# Search for a target maximum zone-centre phonon frequency without LO shift among crystals that contain cadmium

The aim is to find, among 15 crystals that contain cadmium, one with a maximum zone-centre phonon frequency without LO shift of 413.08 cm⁻¹ to within 10.00 cm⁻¹. Candidates are calculated one after another using PET-OMat-S+D3(BJ) in UPET. Each candidate's bulk modulus, from earlier calculations, appears in the table below.

```
candidate,structure,bulk modulus (GPa)
CdSCl,P2_1/m,51.21
ZnCd6S7,I-4m2,60.77
MgZnCd2Te4,P3m1,40.53
MgCdPb2P4,I-4,53.04
MnCdCu4Si2Se8,Pm,68.19
Cd3Hg3Te4S2,Pm,42.96
CdHgCl4,C2/m,20.53
Cd4SnS6,Cc,37.08
Cd5Te4Se,I-4,41.53
Cd3Br4Cl2,P-1,18.96
CdHg4Te5,I-4m2,40.71
ZnCdNCl,P3m1,47.21
MgZn2Cd3S6,P3m1,62.62
Cd6TeS5,P31m,54.34
ZnCdTe2,P3m1,43.03
```

Guided by earlier results for crystals that contain cadmium, in which a higher bulk modulus mostly came with a higher maximum zone-centre phonon frequency without LO shift, the search picks its candidates accordingly. Calculation begins with Cd6TeS5, which gives 290.38 cm⁻¹. A higher bulk modulus is needed after this low result, and MnCdCu4Si2Se8, at 68.19 GPa, is calculated next, giving 413.14 cm⁻¹. Since its value falls within the tolerance, this crystal is the one sought.